At what biaxial strain in the (0001) plane does the band gap of MoS2 (P6_3/mmc) come to 0.91 eV, within 0.02 eV? To find out, we ran rev-vdW-DF2 calculations in VASP 6.6.1 at several settings. Because runs can only be done at -1.5, 0, +1.5 and +3 %, the question has to be settled at one of these settings.

At 0 %, the first calculation yields 0.84 eV. Since the value is too low and one point alone gives no direction, we try +3 % next, which yields 0.50 eV. Since the last step took us further from the target, the next run is at −1.5 %, on the opposite side, and gives 0.90 eV. At −1.5 % we obtain 0.90 eV, close enough to 0.91 eV, and the search stops after three runs.